Using PBEsol+D3(BJ) in VASP 6.6.1, we looked for the biaxial strain in the (0001) plane at which the band gap of GeC (P3m1) equals 1.80 eV to within 0.02 eV. Runs are only possible at the following settings: -4.5, -3, -1.5 and 0 %.

The first run, at 0 %, gives 1.98 eV. Since the extreme setting we began with gave a value that was too high, the search could only proceed in one direction. Running -3 % next gave 1.79 eV. This meets the tolerance, and the search is finished.